The question was at which biaxial strain in the (0001) plane the band gap of MgSiO3 (R-3) reached 6.148 eV, within 0.030 eV. I answered it with calculations using PBEsol in ABINIT. All structures had been relaxed with PBE first, and the calculations here were done on those. Only the settings -3, -2, -1 and 0 % were available for runs, so I could not check anything in between.

The starting point was 0 %, and the run there gave 5.607 eV.

The result from the first run, made at an end setting, was too low. Because no setting existed past that end, the search could only continue in one direction, and −2 % gave 6.000 eV.

A straight line through the last two runs reached the target at about −2.8 %. The nearest available setting was −3 %, which gave 6.153 eV.

That matched the target of 6.148 eV within the tolerance, so I stopped.

Below is the full list of runs, in the same order as they were made.

```
strain (%),band gap (eV)
0,5.607
-2,6.000
-3,6.153
```